In this example we wanted to know at which biaxial strain in the (100) plane the band gap of Ta2Te2O9 (Fdd2) reached 2.95 eV, within 0.01 eV. We answered this with PBE calculations in CP2K. As a first step, done beforehand, the crystal structures had been relaxed with PBEsol. We restricted ourselves to 0, +0.5, +1 and +1.5 %, because no calculations could be carried out at any other setting.

At 0 %, the first calculation gave 2.81 eV. We had started at one end of the range, and the result there was already too low. Because no setting lay further out on that side, the search could only continue in the other direction. The next run used +0.5 % and returned 2.88 eV. A linear estimate from the last two runs put the target near +1.00 %. We used +1 %, the closest setting we could take, and obtained 2.95 eV. The value lay within the tolerance, and the search was complete after three runs.